We search for the biaxial strain in the (001) plane at which the mean nearest-neighbour distance of PtIrSi2 (P2_1/m) equals 2.4120 Å within 0.0006 Å, using PET-OMAD-S in UPET. Runs can only be done at -1.5, -0.75, 0, +0.75 and +1.5 %. Nothing in between is available.

The search begins at −0.75 %, with a result of 2.4041 Å. The value so far is too low. Since stretching a crystal usually moves its atoms apart, the next run moves to 0 %, which gives 2.4067 Å.

From a linear estimate through the last two points, the target lies near +1.53 %. The closest available setting, +1.5 %, yields 2.4123 Å. This meets the tolerance, which ends the search after three runs.

All runs from this section appear below in the order of calculation.

| strain (%) | mean nearest-neighbour distance (Å) |
|---|---|
| −0.75 | 2.4041 |
| 0 | 2.4067 |
| 1.5 | 2.4123 |